Calculations with LDA in VASP are used to track down the thickness of a film with (110) faces at which the minimum direct gap of CdTe (zinc blende) comes to 1.9 eV, allowing a margin of 0.1 eV. Because runs can only be performed at 4.5, 6.8, 9.1 and 11.4 Å, the question comes down to choosing among these settings.

To begin with, a run at 6.8 Å gives 1.5 eV. The result lies below the target. To find out which way to go, a second run is made at 11.4 Å, and it gives 1.3 eV. That moved away from the target, so the search turns around and tries 4.5 Å on the other side, obtaining 1.9 eV. That falls inside the tolerance, which brings the search to a close.

Gathered in one place, the runs look like this, listed from first to last.

```json
[
  {"thickness (Å)": 6.8, "minimum direct gap (eV)": 1.5},
  {"thickness (Å)": 11.4, "minimum direct gap (eV)": 1.3},
  {"thickness (Å)": 4.5, "minimum direct gap (eV)": 1.9}
]
```